In this exercise we look for the biaxial strain in the (110) plane at which BaTe (rock salt) has a strain normal to the plane of -0.7 %, within 0.1 %. The calculations are done with PBE+D3(BJ) in CP2K. We are restricted to the settings -2, -1, +1 and +2 %, and no other runs can be performed.

Starting at -2 %, we find 1.5 %. So far the value is too high. Since a crystal that is stretched in a plane usually gets thinner across it, the next setting should lie on the side that corrects this, and we therefore try -1 %, which gives 0.7 %. A straight line through the last two runs reaches the target at about +0.7 %. The nearest available setting is +1 %, and it gives -0.7 %. The result lies within the tolerance, and the search for -0.7 % is complete after three runs.